## Finding the biaxial strain in the (001) plane at which Ti2PdIrSi4 (Pm) reaches a target in-plane stress

The task is to bring the in-plane stress of Ti2PdIrSi4 (Pm) to -1.5 GPa, within 0.3 GPa, by changing the biaxial strain in the (001) plane. Each run is a PBE calculation in VASP 6.6.1. The available settings are -3, -1.5, +1.5 and +3 %. Runs at any other setting are not possible.

The first run, at -3 %, gives -2.9 GPa. The last run gives a value that is too low. The next setting follows from the fact that more stretching needs more tensile stress. It is -1.5 %, and it gives -1.5 GPa. That is within the tolerance, so the search stops here.